Target: a minimum direct gap of 4.67 eV for SiC (zinc blende), within 0.06 eV. The thickness of a hydrogen-capped film with (110) faces is varied in GLLB-SC runs with GPAW. Before these calculations, the crystal structures had been relaxed with PBE. Runs are possible only at 4.7, 6.2, 7.8 and 9.3 Å.

The first run, at 7.8 Å, gives 3.67 eV. The result is too low. To find the direction, a second run is made at 9.3 Å, which gives 3.48 eV. The last step moved away from the target, so the search turns to 6.2 Å, on the other side. It gives 4.12 eV. The last step went the right way but not far enough, so the next run goes further, to 4.7 Å: 4.70 eV. With this result inside the tolerance, the search is complete.